Among 8 films with (11-20) faces, we look for a surface energy of 1.5 J/m², give or take 0.1 J/m². The candidates are calculated one after another using PET-OMat-S in UPET. Here is the mean nearest-neighbour distance of each candidate, as found in earlier calculations.

| candidate | crystal structure | film | mean nearest-neighbour distance (Å) |
|---|---|---|---|
| NiCu(11-20) | WC type | 7.4 Å | 2.4119 |
| GaAlSb2(11-20) | P3m1 | 11.0 Å | 2.6750 |
| GaBP2(11-20) | P3m1 | 7.0 Å | 2.0472 |
| NiS(11-20) | R3m | 14.1 Å | 2.2034 |
| ZnCo(11-20) | WC type | 3.8 Å | 2.4039 |
| YNbSN2(11-20) | P-6m2 | 5.5 Å | 2.1336 |
| ZnSiSb2(11-20) | R3m | 4.3 Å | 2.5422 |
| ZrHfSe4(11-20) | R-3m | 4.9 Å | 2.6356 |

For films with (11-20) faces, earlier results suggest a simple guide: a larger mean nearest-neighbour distance usually comes with a lower surface energy. The first candidate is GaAlSb2(11-20), with a surface energy of 0.4 J/m². The value falls short, so we look for a smaller mean nearest-neighbour distance. ZnCo(11-20) has 2.4039 Å and gives 1.5 J/m². This crystal is the one we were looking for, and the search stops here.